Which of 9 films that contain aluminium has a band gap of 2.17 eV, within 0.10 eV? The band gap is calculated for one candidate at a time with r2SCAN in VASP.

Earlier calculations give the following mean nearest-neighbour distances for the candidates.

| candidate | crystal structure | film | mean nearest-neighbour distance (Å) |
|---|---|---|---|
| Al4GeO8(001) | C2/m | 15.2 Å | 1.78 |
| Al6NiPt2Ru3(010) | Cmmm | 12.8 Å | 2.53 |
| AlCuRu(110) | half-Heusler | 4.0 Å | 2.42 |
| Al4SbAsP2(11-20) | R3m | 10.1 Å | 2.39 |
| SrAlSi(11-20) | P-6m2 | 10.6 Å | 2.75 |
| Al4GaSb5(010) | Imm2 | 10.9 Å | 2.66 |
| Zr3Al(0001) | P6_3/mmc | 5.0 Å | 2.93 |
| MgAlPt2(001) | P2_1 | 10.0 Å | 2.56 |
| CaLaAlO4(100) | I4mm | 3.7 Å | 2.03 |

The choice is guided by earlier results for films that contain aluminium, in which the band gap is mostly smaller where the mean nearest-neighbour distance is larger.

The first calculation, of CaLaAlO4(100), yields 3.60 eV. Too high, so the search turns to a larger mean nearest-neighbour distance, choosing AlCuRu(110) (2.42 Å), which gives 0.00 eV. Too low, so the search turns to a smaller mean nearest-neighbour distance, choosing Al4SbAsP2(11-20) (2.39 Å), which gives 0.70 eV. No untried candidate has a mean nearest-neighbour distance between 2.03 Å and 2.39 Å, the interval in which the sought crystal is expected to lie according to the results so far and the rule guiding the search. The search therefore closed with CaLaAlO4(100) as the closest case, at 3.60 eV.